Crystals of two elements: screening by phonon-limited resistivity at 300 K

Candidates are 11 crystals of two elements. Want phonon-limited resistivity at 300 K at 9.9 μΩ cm, within 0.8 μΩ cm. r2SCAN in the unnamed plane-wave code, one at a time.

The table lists the Drude plasma energy for each candidate. These values come from earlier calculations.

```
candidate             Drude plasma energy (eV)
YIr2 (cubic Laves)                         2.6
LiMg (CsCl type)                           7.3
V2Pd (P4/nmm)                              4.6
HfOs (CsCl type)                           4.0
PtRu2 (CdI2 type)                          8.2
Nb2C (CdI2 type)                           3.1
ZrAg (P4/nmm)                              4.5
Ga2Pt (antifluorite)                       8.5
Ta3W2 (I4/mmm)                             7.1
V2Sn (I4/mmm)                              3.9
LaH2 (fluorite)                            4.0
```

Earlier results on crystals of two elements: as the Drude plasma energy rises, the phonon-limited resistivity at 300 K mostly falls. A higher Drude plasma energy usually means a lower phonon-limited resistivity at 300 K. This guides which candidate to try.

First candidate: V2Pd. Phonon-limited resistivity at 300 K: 25.5 μΩ cm. The value is too high. With a higher Drude plasma energy of 7.1 eV, Ta3W2 is next and gives 10.3 μΩ cm. That matches the target of 9.9 μΩ cm. This is the crystal we looked for.